Sought among 9 crystals of space group P2_1/m: a volume per atom of 11.7 Å³, within 0.2 Å³. Candidates are calculated one at a time with SevenNet-l3i5 in SevenNet. Known mean atomic mass of each candidate:

```
candidate,mean atomic mass (u)
Ni2SiGe,55
Pd2SiGe,78
NaLi2F3,16
NiPtGe2,100
YSc2N3,37
Pt2SiGe,123
HfTi2N3,53
Zr2N2O,45
HfVO4,49
```

Previous results for crystals of space group P2_1/m mostly pair a higher mean atomic mass with a larger volume per atom, and candidates are chosen accordingly.

The first candidate, NiPtGe2, gives 15.3 Å³. The result is too high, which points to a lower mean atomic mass. The next candidate is therefore HfTi2N3, with a mean atomic mass of 53 u, and it gives 10.3 Å³. By a straight line through the last two results, the target lies near a mean atomic mass of 66 u. Ni2SiGe, at 55 u, comes nearest and gives 12.9 Å³. The results and the search rule point to a mean atomic mass between 53 u and 55 u. No untried candidate falls inside that range, so the search stops here. The closest was Ni2SiGe, at 12.9 Å³.